### Ge2TeS (R3m): the biaxial strain in the (0001) plane needed for a target density

Calculations with rev-vdW-DF2 in Quantum ESPRESSO determine at which biaxial strain in the (0001) plane the density of Ge2TeS (R3m) reaches 5.262 g/cm³, to within 0.006 g/cm³. Calculations are available only at -0.75, 0, +0.75 and +1.5 %.

Starting at −0.75 %, the value is 5.345 g/cm³.

The current value is too high, and stretching a crystal usually lowers its density. This points to 0 % as the next setting. It gives 5.313 g/cm³.

The linear estimate from the last two runs is about +1.20 %. The closest setting available is +1.5 %, which gives 5.248 g/cm³.

The results at 0 % and +1.5 % bracket the target. A run at +0.75 % gives 5.280 g/cm³.

No setting meets the tolerance. The results for +0.75 % and +1.5 % bracket the target of 5.262 g/cm³, but neither lies within tolerance. The closest is +1.5 %, at 5.248 g/cm³. A straight line between the two results reaches 5.262 g/cm³ at about +1.17 %.